Finding a crystal with the wanted ionisation energy among films with (11-20) faces

Which of 12 films with (11-20) faces has an ionisation energy of 6.291 eV, within 0.100 eV? We calculate the ionisation energy one candidate at a time with PBE+D3(BJ) in SIESTA. Earlier calculations give the band gap for every candidate, as the following table shows.

```
candidate,crystal structure,film,band gap (eV)
Al2PN(11-20),R3m,5.2 Å,0.811
MgCdSeS(11-20),P3m1,4.2 Å,2.905
CdZnS2(11-20),R3m,6.0 Å,2.206
Ba2SO(11-20),R-3m,8.3 Å,2.567
Cd2SeS(11-20),P3m1,8.6 Å,1.870
GaInSb2(11-20),P3m1,6.7 Å,0.612
CdSe(11-20),wurtzite,4.3 Å,2.343
LuCuIN(11-20),P3m1,5.6 Å,0.946
HgCdTe2(11-20),R3m,4.6 Å,1.875
RbLaCl4(11-20),R-3m,5.1 Å,4.276
Ag2BrCl(11-20),R-3m,7.9 Å,1.290
CdHgS2(11-20),P3m1,6.3 Å,1.830
```

We choose candidates using a trend from earlier results for films with (11-20) faces: where the band gap is larger, the ionisation energy is mostly higher.

First comes LuCuIN(11-20), with a result of 3.505 eV.

Since the value is too low, we try MgCdSeS(11-20), which has a larger band gap (2.905 eV). It gives 6.256 eV.

That makes this crystal the one we want, and we stop here.